The aim is to find the share of In replaced by Al at which the lattice parameter b of In2AsP (Cm) reaches 4.0406 Å, within 0.0090 Å. This is determined with PET-OMat-S calculations in UPET. Runs are available at 0, 16.7, 66.7, 83.3 and 100 % and at no intermediate or further settings.

The run at 0 % is the first and gives 4.2955 Å. With the first run at the edge of the range giving too high a value, the search could only move in one direction. 16.7 % was therefore used next and gave 4.2318 Å. A linear estimate from the last two results gives about 67 %. The closest setting that can be used is 66.7 %, and it gives 4.0695 Å. The straight line through the two most recent results crosses the target at about 76 %. At 83.3 %, the nearest setting available, the result is 4.0234 Å. The results for the neighbouring settings 66.7 % and 83.3 % enclose 4.0406 Å, but both miss it by more than the tolerance. The search therefore finds no suitable setting. The closest value is 4.0234 Å for 83.3 %, and a straight line between the two results gives about 77 %.

The following table gives every run described above, in the order performed.

| share replaced (%) | b (Å) |
|---|---|
| 0 | 4.2955 |
| 16.7 | 4.2318 |
| 66.7 | 4.0695 |
| 83.3 | 4.0234 |